GaInN2 (R3m): the share of Ga replaced by Al that gives a wanted maximum zone-centre vibration frequency

At which share of Ga replaced by Al does the maximum zone-centre vibration frequency of GaInN2 (R3m) reach 712.4 cm⁻¹, within 3.0 cm⁻¹? Calculations with PET-OMAD-S in UPET 0.3.1 answer this. The calculations are limited to 0, 33.3, 66.7 and 100 %.

The run at 33.3 % comes first and gives 689.9 cm⁻¹. Since the value is too low and one run leaves the direction open, we test 0 % and get 642.1 cm⁻¹. That moved away from the target. Going the other way, to 66.7 %, gives 701.2 cm⁻¹. The step helped but fell short. A run further on, at 100 %, gives 711.6 cm⁻¹. The target, 712.4 cm⁻¹, is met within tolerance, and the search ends.